**Tuning the volume per atom of Pt (fcc) by biaxial strain in the (001) plane**

The question for this entry: at which biaxial strain in the (001) plane does the volume per atom of Pt (fcc) reach 15.708 Å³, within 0.020 Å³? We answer it with PBE calculations in SIESTA. Only -3, -1.5, 0, +1.5 and +3 % are available as settings for a run.

At 0 % the result is 15.625 Å³.
The current result is too low. It helps to recall that stretching a crystal usually gives it more volume. Following that, we moved to +3 %, with a result of 15.775 Å³.
A linear estimate from the last two runs points to about +1.7 %. We run at the closest available setting, +1.5 %, and get 15.713 Å³.
The result lies within the tolerance, and we stop the search at this point.

The table below collects every run mentioned so far, kept in the order it was carried out.

```
strain (%),volume per atom (Å³)
0,15.625
3,15.775
1.5,15.713
```